For Na2TaNbO6 (R-3), the task is to tune the strain along [0001] under uniaxial stress until the volume per atom is 11.72 Å³ to within 0.01 Å³. The calculations were done with PET-MAD-S 1.6 in UPET 0.3.1. The calculations can only be done at -3, -2, -1 and 0 %. Any answer has to come from that set.

The first setting tried is 0 %, which gives 11.82 Å³. The value so far is too high. Since stretching a crystal usually gives it more volume, the next setting to try is -1 %, which gave 11.76 Å³.

Going by a straight line through the previous two points, the target should be near -1.7 %. At -2 %, the nearest setting on offer, the result is 11.70 Å³. That's where the search stops, with no setting inside the tolerance. The target, 11.72 Å³, lies between what -2 % and -1 % give, and those two are neighbours. -2 % is the closer of the pair at 11.70 Å³, and linear interpolation puts the crossing near -1.7 %.